# Searching crystals that contain indium for a given minimum direct gap

Aim: among 9 crystals that contain indium, find one with a minimum direct gap of 1.1 eV, within 0.1 eV. Candidates are calculated one by one with RPBE in Quantum ESPRESSO 7.5. Before these calculations, each structure was relaxed using PBEsol. Below are the candidates and their already known mean atomic mass.

| candidate | mean atomic mass (u) |
|---|---|
| Y2ScInN4 (C2/m) | 49.20 |
| InAlSb2 (P3m1) | 96.33 |
| InBN2 (P3m1) | 38.41 |
| AlIn2As3 (P3m1) | 80.23 |
| AlInAsP (Cc) | 61.92 |
| Sc2AlInN4 (R-3m) | 35.97 |
| GaInN2 (R3m) | 53.14 |
| YSc2InN4 (R-3m) | 43.71 |
| AlIn2P3 (P3m1) | 58.26 |

In earlier results for crystals that contain indium, the minimum direct gap was mostly smaller where the mean atomic mass was higher. This rule, limited to crystals that contain indium, informs the selection. Sc2AlInN4 is calculated first and gives 2.2 eV. Since the value is too high, AlInAsP is chosen for its higher mean atomic mass of 61.92 u. Its result is 1.4 eV. Too high. The next candidate should have a higher mean atomic mass, so AlIn2As3 (80.23 u) is tried. It gives 0.4 eV. The search stops here without a result. The target was 1.1 eV. Going by the rule and the values gathered, the mean atomic mass should lie between 61.92 u and 80.23 u, yet no candidate still to be tried falls within those bounds. AlInAsP came closest, at 1.4 eV.